We determine the biaxial strain in the (110) plane for which the in-plane stress of CsRb2ScF6 (I4/m) comes to 0.9 GPa, within 0.2 GPa, by a sequence of calculations with PBEsol in VASP 6.6.1. At settings other than -2.4, -1.2, +1.2 and +2.4 %, no runs could be done.

The search begins at -1.2 %, where the result is -0.9 GPa. It is known that more stretching needs more tensile stress. With the current value too low, the search therefore moves to +2.4 %, where the result is 1.4 GPa. A straight line through the last two runs reaches the target at about +1.6 %. The nearest available setting is +1.2 %, which gives 0.8 GPa. With this value the tolerance is met, and the search is complete.